The task: find the share of S replaced by Se at which SnS2 (Fd-3m) has a mean nearest-neighbour distance of 2.627 Å, to within 0.007 Å. Each run is a PBE calculation in Quantum ESPRESSO 7.5. Only the settings 0, 25, 62.5, 75 and 100 % are available for runs.

Start with 100 %: the result is 2.751 Å. The first result, taken at an end of the range, was too high. That leaves settings on one side only, so we go on with 75 %, which yields 2.695 Å. Draw a straight line through the last two results: it hits the target near 45 %. The nearest setting we can use is 62.5 %, and it gives 2.669 Å. A linear estimate from the last two runs points to about 42 %, so we run at 25 %, the closest setting, and get 2.631 Å. This is within the tolerance, so the search stops here.